We want to find the biaxial strain in the (010) plane at which NiPt3Si4 (Pm) attains a strain normal to the plane of -1.655 %, to within 0.200 %. This is done with a series of calculations using PBE in CP2K 2026.2. The settings available for the runs are limited to -2, -1, +1 and +2 %.

Starting at -2 %, we obtain 2.153 %. The result up to this point is too high. It is known that a crystal that is stretched in a plane usually gets thinner across it, so the setting has to be shifted accordingly, and with +1 % the calculation gives -1.107 %. Since the value moved toward the target but fell short, we go on to +2 % and obtain -2.293 %. The search ends without a suitable setting. The results for the neighbouring settings +1 % and +2 % lie on either side of the target of -1.655 %, but neither falls within the tolerance. The closer of the two is +1 %, with -1.107 %, and a straight line between the two results would reach the target at about +1.5 %.